This entry records the search for the strain along [0001] under uniaxial stress at which the effective hole mass of Al3Sb2As (P3m1) reaches 0.175 mₑ, within 0.003 mₑ. Each run is a WC calculation performed in PySCF. The crystal structures had been relaxed with PBEsol before these calculations were performed. Calculations are available only at the following settings: -3, -1.5, 0, +1.5 and +3 %.

A first calculation at 0 % returns 0.185 mₑ.

As the result exceeds the target and the direction of change is not yet known, a further run follows at +1.5 %, giving 0.177 mₑ. With this result inside the tolerance, the search is complete after two runs.